We look for a crystal among 8 crystals that contain titanium whose effective electron mass is 0.80 mₑ, to within 0.06 mₑ. Each candidate is calculated in turn, using revTPSS in VASP 6.6.1. The atomic positions and cell shapes were taken from a prior PBEsol relaxation. The table below gives the band gap of each candidate, taken from earlier calculations.

```
candidate             band gap (eV)
Zr2HfTiO8 (I-4)               3.516
SrTiAl2O6 (P4/mmm)            0.404
Li2TiSiO5 (P4/nmm)            3.522
Ba2HfTiO6 (P4/mmm)            2.421
Li4ZrTiSi2O10 (P4mm)          3.432
Ba3Ti2SnO9 (Pmm2)             2.418
ZrTiPb2O6 (Amm2)              2.218
TiWO5 (Pmc2_1)                1.065
```

Earlier results indicate a rule for crystals that contain titanium. Those with a larger band gap mostly show a larger effective electron mass. The search relies on this rule.

First, ZrTiPb2O6 is calculated. The result is 0.30 mₑ. The target is higher than this result. A candidate with a larger band gap is therefore chosen. Li4ZrTiSi2O10, at 3.432 eV, gives 1.84 mₑ. The target is estimated at a band gap of about 2.612 eV by a straight line through the last two points, and Ba2HfTiO6, with 2.421 eV, is the closest remaining choice. It gives 0.61 mₑ. After three runs, the screening stops without a suitable crystal. The wanted band gap should lie between 2.421 eV and 3.432 eV, given the results and the rule that guided the search. No candidate left to try falls inside this window. The nearest value came from Ba2HfTiO6, with 0.61 mₑ.